I ran PBEsol in VASP 6.6.1 to find the pressure at which MgZn2O3 (R3) reaches a lattice parameter a of 5.4944 Å. The tolerance was 0.0070 Å. Any run would have to use one of 0, 5, 10 and 15 GPa.

At 0 GPa, the first result is 5.6327 Å. Right now the value is too high. Since pressure usually shortens the lattice parameters, I moved to 5 GPa. The value there is 5.5747 Å. A straight line through the last two runs reaches the target at about 11.9 GPa. The nearest available setting is 10 GPa, which gives 5.5279 Å. A linear estimate through the last two runs points to about 13.6 GPa. 15 GPa is the nearest setting available, and it gives 5.4915 Å. This is close enough to 5.4944 Å. The search ends after four runs.